Which of 11 crystals that contain aluminium has a formation energy of −0.9352 eV/atom, within 0.0300 eV/atom? To answer this, the formation energy of one candidate after another is calculated with PBE in Quantum ESPRESSO. The table below gives the volume per atom of each candidate, taken from earlier calculations.

\begin{tabular}{lr}
\hline
candidate & volume per atom (Å³) \\
\hline
AlInBiP (Pmm2) & 29.34 \\
AlCuIrRu (P4mm) & 13.43 \\
YAl2InO6 (R32) & 10.32 \\
AlGa2As2N (P3m1) & 19.43 \\
Ti5Al2C3 (R-3m) & 13.24 \\
AlIn3As4 (R3m) & 28.00 \\
VAlBi (P3\_112) & 18.79 \\
ScAl3 (Cu3Au type) & 17.27 \\
Al3InN4 (P-43m) & 11.85 \\
NbV2Al (Ama2) & 15.14 \\
AlInAsP (P3m1) & 24.90 \\
\hline
\end{tabular}

In earlier results for crystals that contain aluminium, candidates with a larger volume per atom have mostly had a higher formation energy. This is used here to narrow the choice.

The first calculation, for VAlBi, yields a formation energy of 0.2237 eV/atom.

The value is above the target. The next candidate therefore has a smaller volume per atom: YAl2InO6, at 10.32 Å³, gives −2.6934 eV/atom.

A straight line through the last two results puts the target at a volume per atom of about 15.43 Å³. Of the candidates left, NbV2Al (15.14 Å³) comes nearest, and it gave −0.1293 eV/atom.

Joining the last two results with a straight line points to a volume per atom of about 13.63 Å³. Among those still untried, AlCuIrRu (13.43 Å³) is nearest, and its result is −0.1733 eV/atom.

Since the last result is too high, Al3InN4 is chosen next for its smaller volume per atom of 11.85 Å³. The calculation gives −0.9451 eV/atom.

This crystal is therefore the one that was looked for, and the search ends here.